We wish to know the pressure at which the mean nearest-neighbour distance of Si6GeSn (P-42m) comes to 2.385 Å, give or take 0.003 Å. Calculations with PBEsol, carried out in VASP, will settle the question. Only the settings 0, 1.5, 3 and 6 GPa can be computed. Intermediate values are not available.

At 0 GPa the calculation gives 2.402 Å. As the current value is too high and pressure usually brings the atoms closer together, the search moves to 3 GPa. This gives 2.374 Å. From a linear estimate, about 1.8 GPa should hit the target. The closest available setting is 1.5 GPa, and its result is 2.387 Å. This meets the target of 2.385 Å within the tolerance, and the search ends after three runs.